The in-plane stress of Hf2SeS3 (P3m1) as a function of biaxial strain in the (0001) plane

Using PBE+D3(BJ) in GPAW, we search for the biaxial strain in the (0001) plane that gives Hf2SeS3 (P3m1) an in-plane stress of 3.39 GPa, within 0.40 GPa. Calculations were possible only at -3, -1.5, +1.5 and +3 %.

Starting with -3 %, we get -5.42 GPa. The value so far is too low. Since more stretching needs more tensile stress, the next setting should lie on the side that corrects this, so we try -1.5 %, which gives -2.58 GPa. A linear estimate from the last two runs puts the target near +1.7 %, so we run at +1.5 %, the closest setting available, and get 2.30 GPa. Still short of the target after a step in the right direction, we move on to +3 % and get 4.34 GPa. The results for +1.5 % and +3 %, two neighbouring settings, bracket the target of 3.39 GPa, but each lies outside the tolerance. The nearest is the one for +3 %, which gives 4.34 GPa. A straight line between the two results crosses the target at about +2.3 %.